The question is which biaxial strain in the (0001) plane gives Sn2SeS3 (P3m1) a volume per atom of 23.49 Å³, allowing a deviation of 0.03 Å³. I answer it with UPET, at the PET-MAD-S 1.6+D3(BJ) level. Only the settings -1, -0.5, 0, +0.5 and +1 % are open to calculation.

A first calculation at 0 % yields 23.78 Å³.
With the value too high at this point, I use the fact that stretching a crystal usually gives it more volume. Accordingly I run -1 % next, which gives 23.48 Å³.
This is within the tolerance, so I stop here.